At which share of Ni replaced by Cu does the lattice parameter a of Mn2Ni5Pt (P4/mmm) come to 3.6253 Å, within 0.0020 Å? Calculations with CHGNet 0.3.0, carried out in the chgnet package, are used to answer this. Calculations can be carried out only at the following settings: 0, 5, 10 and 20 %.

At 5 %, the first calculation yields 3.6383 Å.

This exceeds the target. To learn which way to go, a second run is made at 10 %, which gives 3.6492 Å.

The result moved away from the target. The next run is therefore made at 0 %, on the other side, and gives 3.6254 Å.

The target is thus met within the tolerance, and the search concludes after three runs.